Calculations with PBEsol, performed in Quantum ESPRESSO, are used to determine the biaxial strain in the (11-20) plane at which TaNbC (P3m1) attains a mean nearest-neighbour distance of 2.150 Å, within 0.003 Å. Runs are restricted to the settings -3, -1.5, 0, +1.5 and +3 %.

The search begins at -3 %, where the result is 2.122 Å.

At this stage the result was too low. It is known that stretching a crystal usually moves its atoms apart. Accordingly, the search moved to -1.5 %, where the calculated value was 2.150 Å.

This satisfies the tolerance. In total the search comprised two runs.